### Search over biaxial strain in the (11-20) plane for a target mean nearest-neighbour distance of CoGe (R-3m)

The target was a mean nearest-neighbour distance of 2.4723 Å, within 0.0009 Å, for CoGe (R-3m), to be reached by choosing the biaxial strain in the (11-20) plane. The calculations were done with PET-OMat-S in UPET. The settings open to the runs were limited to -0.5, 0, +0.5 and +1 %.

The starting point was 0 %, where the value came out as 2.4662 Å.

At this point the result was too low. It is known that stretching a crystal usually moves its atoms apart, so the search moved to +0.5 %. This gave 2.4694 Å.

From the last two runs, a linear estimate placed the target near +0.95 %. The closest setting that could be used was +1 %, where the value was 2.4729 Å.

That value was close enough to 2.4723 Å, and the search stopped there, having taken three runs.